Setting the minimum direct gap of BN (wurtzite) by adjusting the uniaxial strain along z

This page records a search for the uniaxial strain along z at which the minimum direct gap of BN (wurtzite) comes to 7.43 eV, with a tolerance of 0.04 eV. All runs use PBEsol in the unnamed plane-wave code. The runs are restricted to 0, +0.6, +1.2, +1.8, +2.4 and +3 %. No other settings can be used.

The first run, at +0.6 %, gives 8.19 eV. Too high, then, and with one run there is no telling which direction helps. A run at 0 % follows and yields 8.21 eV. That moved away from the target, so we turn round and try +1.8 %, on the other side, which gives 7.88 eV. Right direction, not far enough: the next run goes on to +3 % and gives 7.42 eV. That is within the tolerance, and the search is complete. Between the runs, the value would be exactly 7.43 eV at about +2.974 %, by interpolation.